**Finding the strain along [1-100] under uniaxial stress that gives Bi (R-3m) a target volume per atom**

The goal is the strain along [1-100] under uniaxial stress that brings the volume per atom of Bi (R-3m) to 36.186 Å³, within 0.020 Å³. We calculate with HSE12s in the unnamed plane-wave code. The data set contains runs at -1.5, 0, +1.5 and +3 % only.

Starting at 0 %, the calculation gives 35.965 Å³. So far the result is too low. Because stretching a crystal usually gives it more volume, the next run uses +1.5 % and obtains 36.080 Å³. A linear estimate from the last two runs puts the target near +2.9 %. We run at +3 %, the closest setting available, and obtain 36.199 Å³. With this result inside the tolerance, the search is complete.